**A search of sheets that contain titanium by maximum atomic spin moment**

Which of 12 sheets that contain titanium has a maximum atomic spin moment of 0.44 μB, within 0.10 μB? To find out, I calculated the maximum atomic spin moment for one candidate at a time. I used PBEsol in GPAW 26.7.0. The next table shows one value per candidate. It is the mean nearest-neighbour distance, taken from earlier calculations.

```
candidate   mean nearest-neighbour distance (Å)
Zr2TiMoSe8                                2.574
TiVSe2S2                                  2.400
TiVO4                                     1.940
TiFeCl6                                   2.360
TiMnCl6                                   2.361
TiCoBr2O2                                 2.130
Zr2TiVSe8                                 2.552
TiCl3                                     2.396
TiMnBr2O2                                 2.166
HfTiMoS6                                  2.430
TiNiBr2O2                                 2.132
Ti2Br3Cl3                                 2.433
```

The choice of candidate follows earlier results. For sheets that contain titanium, the maximum atomic spin moment mostly falls as the mean nearest-neighbour distance rises. First, Ti2Br3Cl3 is calculated. The result is 0.73 μB. This result is too high. So the next candidate should have a larger mean nearest-neighbour distance. I chose Zr2TiVSe8, with a mean nearest-neighbour distance of 2.552 Å. It gives 1.03 μB. The result for Zr2TiVSe8 is further from the target than before. The rule of thumb predicted the opposite. So the mean nearest-neighbour distance does not explain everything. The search continues from here. Since the value is too high, the search moves to a larger mean nearest-neighbour distance. The next candidate is Zr2TiMoSe8, with 2.574 Å. It gives 0.48 μB. This crystal meets the target. No further candidates need to be checked.